Using r2SCAN in the unnamed plane-wave code, I search for the pressure that gives CoSi2 (fluorite) a mean nearest-neighbour distance of 2.301 Å, with a tolerance of 0.001 Å. Only the following settings can be used for a run: 0, 2, 4 and 8 GPa.

The first run, at 4 GPa, gives 2.287 Å. So far the result has been too low. Pressure usually brings the atoms closer together, which is why I chose 2 GPa for the next run. The result was 2.294 Å.

A straight line through the last two runs reaches the target at about 0.0 GPa. The nearest available setting is 0 GPa, which gives 2.301 Å. That is within the tolerance, so the search stops here.